The question is which of 10 crystals of space group Pmn2_1 that contain sulfur has a mean nearest-neighbour distance of 2.533 Å, within 0.020 Å. The mean nearest-neighbour distance is calculated with PET-MAD-S 1.6 in UPET 0.3.1, one candidate at a time.

What is known beforehand is the mean atomic mass of each candidate, as given below.

| candidate | mean atomic mass (u) |
|---|---|
| ZnAg2SnS4 | 66 |
| IrBiS | 144 |
| CdPbS2 | 96 |
| Mg2SeS | 40 |
| CdZnS2 | 60 |
| Sn2SeS | 87 |
| Mg2TeS | 52 |
| Cu3AsS4 | 49 |
| Mg3AlBS6 | 28 |
| Zn2SeS | 60 |

Among crystals of space group Pmn2_1 that contain sulfur, a higher mean atomic mass has generally gone together with a larger mean nearest-neighbour distance in earlier results, which helps to decide which candidate to try. The search opens with Mg2SeS, for which the result is 2.482 Å. As the result is too low, the search moves to a higher mean atomic mass and takes Cu3AsS4 (49 u), which comes out at 2.262 Å. For Cu3AsS4 the result departed from the target against expectation, showing that the mean atomic mass is only part of the picture. The search carries on from here. To bring the result up, a crystal with a higher mean atomic mass is needed, and CdPbS2, with a mean atomic mass of 96 u, gives 2.686 Å. Following a straight line through the last two results, the target should lie at a mean atomic mass of about 79 u. The nearest candidate still available is Sn2SeS, with 87 u, and it gives 2.693 Å. The result for Sn2SeS moved away from the target, against the rule of thumb, so the mean atomic mass is clearly not all that counts. The search continues nonetheless. Since the result lies above the target, the next candidate should have a lower mean atomic mass. The crystal Mg2TeS, with 52 u, gives 2.543 Å. The value is close enough to the target of 2.533 Å, so the search ends with this crystal.